Among 11 crystals of space group Im-3m, a crystal is sought whose longitudinal speed of sound equals 7.6 km/s to within 0.2 km/s. Candidates are calculated one after the other with PBEsol in VASP.

For all candidates, the mean atomic mass is available beforehand. The values are as follows.

| candidate | mean atomic mass (u) |
|---|---|
| Cs3RbBr4 | 100.48 |
| LiSc3Pd4 | 70.94 |
| Al4Ni3Pt | 59.89 |
| Ti4FeRe3 | 100.74 |
| Sc4CuRu3 | 68.32 |
| Al4Co3Ru | 48.22 |
| Cs4I3Cl | 118.47 |
| CsRb3Cl4 | 66.39 |
| Ru3OsSi4 | 75.72 |
| AlRu4Si3 | 64.44 |
| Y4Cd3Hg | 111.68 |

In earlier results for crystals of space group Im-3m, the mean atomic mass and the longitudinal speed of sound mostly move in opposite directions: a higher mean atomic mass goes with a lower longitudinal speed of sound. This is used to select candidates.

A first calculation for Ti4FeRe3 yields 5.6 km/s. As the value falls short of the target, the next candidate is chosen with a lower mean atomic mass. This is Ru3OsSi4 (75.72 u), which yields 6.7 km/s. A straight line through the last two results puts the target at a mean atomic mass of about 55.25 u. Of the remaining candidates, Al4Ni3Pt comes nearest (59.89 u), and it gives 5.8 km/s. The value obtained for Al4Ni3Pt departs from the target rather than approaching it. This shows that the mean atomic mass is not the only relevant factor, and further candidates are considered. With the value too low, Al4Co3Ru is chosen next for its lower mean atomic mass of 48.22 u. Its result is 7.5 km/s. Having reached the target after four runs, the search ends with this crystal.